Among 11 arsenic-doped crystals, a crystal with a gap between filled and empty levels of 0.84 eV (tolerance 0.03 eV) is sought. Candidates are calculated one after the other with r2SCAN+rVV10 using the unnamed plane-wave code.

In the following table, the change in volume per atom known from earlier calculations is shown for each candidate.

| candidate | crystal structure | defect | change in volume (%) |
|---|---|---|---|
| WMoSe2S2 | P-6m2 | As-doped, cell of 24 atoms | -0.204 |
| ZnP2 | Pna2_1 | As-doped, cell of 24 atoms | 1.025 |
| InSb | zinc blende | As-doped, cell of 32 atoms | -1.245 |
| GaCuSe2 | I-42d | As-doped, cell of 32 atoms | 1.486 |
| BiFeO3 | R3c | As-doped, cell of 40 atoms | 3.060 |
| Sn3F8 | P2_1/c | As-doped, cell of 44 atoms | 0.065 |
| TiZnO3 | R3c | As-doped, cell of 40 atoms | 4.972 |
| Cu2SiS3 | Cmc2_1 | As-doped, cell of 36 atoms | 0.950 |
| HgCN2 | P2_1/c | As-doped, cell of 32 atoms | 1.862 |
| W4SeS7 | P3m1 | As-doped, cell of 48 atoms | -0.187 |
| Mo2Te3S | P3m1 | As-doped, cell of 24 atoms | -1.542 |

The choice is guided by earlier results for arsenic-doped crystals, in which the gap between filled and empty levels is mostly larger where the change in volume per atom is larger.

The first crystal calculated is As-doped HgCN2, with a gap between filled and empty levels of 0.51 eV. Too low a value calls for a larger change in volume per atom, and As-doped BiFeO3, with 3.060 %, is calculated next, yielding 0.61 eV. As the value lies below the target, As-doped TiZnO3 is selected, having a larger change in volume per atom of 4.972 %. It gives 0.85 eV. The target, 0.84 eV, is met by this crystal, which is therefore the one sought.